Calculations with vdW-DF-C09 in SIESTA, carried out for one candidate at a time, are used to find which of 12 crystals of space group Pmm2 has a mean nearest-neighbour distance of 2.44 Å within 0.05 Å. The mean atomic mass of each candidate is already known and is listed below.

```
candidate   mean atomic mass (u)
NbMo3S8                       53
Nb3AlPtMo3                    99
InB3SbN3                      39
TiAlRu6                       85
ZrAg5Sn2                     108
GaBSbN                        54
Nb3AlRhMo3                    87
HfAg5Sn2                     119
Ti2WMoSi4                     61
Nb3AlCuMo3                    82
Zn3Ni3Ge2                     65
Co2NiAg                       71
```

In earlier work on crystals of space group Pmm2, crystals with a higher mean atomic mass were mostly found to have a larger mean nearest-neighbour distance. The search uses this tendency to select candidates. Calculated first, HfAg5Sn2 has a mean nearest-neighbour distance of 2.93 Å. A result above the target calls for a crystal with a lower mean atomic mass. The next candidate, Nb3AlRhMo3 (87 u), gives 2.58 Å. By a linear estimate, the target corresponds to a mean atomic mass of about 74 u. Co2NiAg, whose mean atomic mass of 71 u is nearest among the remaining candidates, yields 2.48 Å. This crystal is therefore the one sought, and the search ends.